### Screening crystals of space group Pm-3m for a target shear modulus

PET-OMAD-S calculations in UPET 0.3.1, one candidate at a time, seek a shear modulus of 157.7 GPa (within 6.0 GPa) among 9 crystals of space group Pm-3m.

Earlier calculations provide the mean nearest-neighbour distance of every candidate, listed below.

| candidate | mean nearest-neighbour distance (Å) |
|---|---|
| LuTi3N4 | 2.165 |
| Si4Ge3Sn | 2.646 |
| Cd8CuPt3 | 2.700 |
| Rb4ClF3 | 2.979 |
| Sc3TlC | 2.436 |
| Li4I3Br | 2.898 |
| Zr3InN4 | 2.295 |
| CaMg3O4 | 2.199 |
| Lu3ZrN4 | 2.312 |

Earlier results for crystals of space group Pm-3m show that a larger mean nearest-neighbour distance mostly goes with a lower shear modulus. This guides the choice among the candidates.

1. The search starts with CaMg3O4, whose shear modulus comes out as 107.3 GPa.
2. The result is too low, so LuTi3N4 follows, with a smaller mean nearest-neighbour distance of 2.165 Å. It yields 160.4 GPa.

The result is within the tolerance, and this crystal is the one sought.